Calculations with PBEsol in Quantum ESPRESSO are used to find at which biaxial strain in the (001) plane the density of Hg4Te2SeS (Aem2) comes to 8.002 g/cm³, within 0.005 g/cm³. Only the settings -2.25, -1.5, -0.75 and 0 % can be used.

The search begins at 0 %, which gives 7.895 g/cm³. The last result is too low, and stretching a crystal usually lowers its density. The next setting is -0.75 %. It yields 7.928 g/cm³.

From a straight line through the last two points, the target lies at about -2.43 %. The run at -2.25 % gives 8.002 g/cm³. This meets the target. At -2.25 % the value is 8.002 g/cm³. The search took three runs.